# Finding the biaxial strain in the (111) plane that gives Nb3Sb (Pm-3n) the wanted strain normal to the plane

The question was which biaxial strain in the (111) plane brings the strain normal to the plane of Nb3Sb (Pm-3n) to -1.379 %, give or take 0.200 %. I answered it with r2SCAN runs in VASP. The calculations can only be done at -2, -1, +1 and +2 %, so those are the values to pick from.

I started at +1 %. That gave -0.943 %.
We are too high at this point. It is known that a crystal that is stretched in a plane usually gets thinner across it. That points to +2 %, which gives -1.851 %.
Between +1 % and +2 % there is no other setting. The target of -1.379 % is between their results, yet neither is within the tolerance. So I stop here. The closest is +1 %, at -0.943 %. Interpolating gives about +1.5 %.